The task is to find, among 9 films that contain germanium, one whose ionisation energy is 7.41 eV, within 0.10 eV. I calculate candidates one by one with PBE0@PBE in GPAW. I relaxed the crystal structures beforehand with LDA, a different method from the one behind these values. Here is the band gap for each candidate, as known from earlier calculations.

| candidate | crystal structure | film | band gap (eV) |
|---|---|---|---|
| SiGeO4(100) | Pmn2_1 | 4.1 Å | 2.905 |
| HfGeO4(100) | Cmmm | 6.5 Å | 4.341 |
| Ge3Se2O4(101) | – | 7 Å, Se at the surface | 2.009 |
| Si3Ge(11-20) | P3m1 | 3.8 Å, H-capped | 4.376 |
| Si2GeN4(010) | P2_1/m | 7.4 Å | 3.087 |
| GeO2(101) | – | 7 Å, O at the surface | 3.548 |
| GeSe2(010) | Fdd2 | 21.3 Å | 3.083 |
| ZnGeAs2(110) | I-42d | 7.9 Å | 1.591 |
| Ge3S2O4(101) | – | 7 Å, S at the surface | 2.628 |

Among films that contain germanium, a larger band gap mostly goes with a higher ionisation energy, according to earlier results. That guides which candidate I try.

1. First comes GeO2(101). Its ionisation energy is 9.26 eV.
2. That is too high, so I take a crystal with a smaller band gap next: Ge3S2O4(101), whose band gap is 2.628 eV. It gives 7.17 eV.
3. From the last two results, a straight line gives about 2.734 eV for the band gap. I take SiGeO4(100) (2.905 eV), the nearest candidate left, and get 8.89 eV.

I have no untried candidate left in the range that matters. The data and the search rule put the band gap of the wanted crystal between 2.628 eV and 2.905 eV, yet every remaining crystal lies outside that window. Ge3S2O4(101) comes closest with 7.17 eV.